The question addressed is which pressure brings the mean nearest-neighbour distance of Fe2PdPt (Cmmm) to 2.6438 Å, within 0.0010 Å. Answers are obtained from PBEsol calculations carried out in CP2K. Within this study, a crystal can be evaluated at 0, 2, 4, 6 and 8 GPa only.

Starting at 0 GPa, one obtains 2.6589 Å.

So far the value is too high. It is known that pressure usually brings the atoms closer together. The search therefore moves to 2 GPa, and the result is 2.6511 Å.

Drawing a straight line through the two most recent points, one expects the target at roughly 3.9 GPa. The run at 4 GPa, the nearest available setting, gives 2.6436 Å.

With this result inside the tolerance, the search is complete after three runs.